Calculations with PBE in VASP 6.6.1 were run for ZrSiGe (Fdd2) to find the thickness of a film with (010) faces giving a density of states near the Fermi level of 0.69 states/eV per atom, within 0.01 states/eV per atom. Calculations were possible only at 4.6, 6.8, 9.1 and 11.4 Å, so the search was restricted to these settings.

A first run was made at 9.1 Å. It gave 0.59 states/eV per atom.

This came out too low, but one run alone did not show the direction, so a second run followed at 11.4 Å, giving 0.53 states/eV per atom.

The last step went the wrong way, so the next run was made on the other side, at 6.8 Å. It gave 0.69 states/eV per atom.

This was close enough to the target, and we stopped the search at that point.